## Finding a crystal with a target formation energy among crystals of space group P-43m

The aim is to find, among 8 crystals of space group P-43m, one with a formation energy of −0.9821 eV/atom to within 0.0300 eV/atom. Each candidate is calculated in turn with HSE06 in VASP 6.6.1. The known mean atomic mass of all candidates is listed in the following table.

```
candidate,mean atomic mass (u)
Nb4Co4SiGe3,71.11
KLi7O4,12.64
Ga3InAs4,77.96
HgPb3Se4,142.26
Mg3ZnSe4,56.77
Mn3BeSe4,61.21
Ti4Pd3PtGe4,83.03
Ga3InP4,55.99
```

For crystals of space group P-43m, earlier results link a higher mean atomic mass to a higher formation energy in most cases. Candidates are picked with this in mind.

We begin with HgPb3Se4, which gives −0.3438 eV/atom.

Too high. The next choice is Ti4Pd3PtGe4, whose mean atomic mass of 83.03 u is lower, and its result is −0.8153 eV/atom.

Linear estimate from the last two results: a mean atomic mass of about 62.08 u. The nearest remaining candidate, Mn3BeSe4 at 61.21 u, gives −0.9729 eV/atom.

This crystal falls within the tolerance and is therefore the match. The search took three runs.